## The share of Ga replaced by Sc at which ZnGa2O4 (spinel) reaches a target band gap

We want to find the share of Ga replaced by Sc at which the band gap of ZnGa2O4 (spinel) reaches 3.403 eV, within 0.020 eV. We answer this with calculations using r2SCAN+D3(BJ) in the unnamed code. Only the following settings are possible for the runs: 0, 25, 50, 75 and 100 %.

The first run is at 100 %. It gives 3.680 eV. The search started at one end of the range, and the result was too high. That leaves only the settings on one side. I chose 50 % for the next run. The result was 3.403 eV. So the target of 3.403 eV is met within the tolerance. It took two runs.